Selecting from crystals that contain aluminium by formation energy

Which of 10 crystals that contain aluminium has a formation energy of −0.6090 eV/atom, within 0.0300 eV/atom? To answer this, we calculate the formation energy with PET-MAD-S 1.6 in UPET, one candidate at a time. The following table shows the volume per atom of the candidates, as found in earlier calculations.

| candidate | volume per atom (Å³) |
|---|---|
| La2Al3Ga3PdPt3 (P3m1) | 18.5 |
| Al5In2BN8 (P3m1) | 11.1 |
| YSc2AlN4 (C2/m) | 11.5 |
| Al5InP2N4 (P3m1) | 13.9 |
| Al3Ga3As2N4 (P3m1) | 14.1 |
| AlGa5SbP5 (Cm) | 21.6 |
| AlGaIn2SbAs3 (Pmm2) | 27.0 |
| Al4Sb2PN (R3m) | 21.8 |
| NaZrAl4 (Pm) | 19.1 |
| Al2InP3 (P3m1) | 22.2 |

For crystals that contain aluminium, a larger volume per atom has mostly gone together with a higher formation energy in earlier results. We use this to decide which candidate to try. First we calculate La2Al3Ga3PdPt3 and obtain −0.9661 eV/atom. That is too low, so the next candidate should have a larger volume per atom: Al2InP3, at 22.2 Å³. It gives −0.5895 eV/atom. This matches the target within the tolerance, so this crystal is the one we were looking for.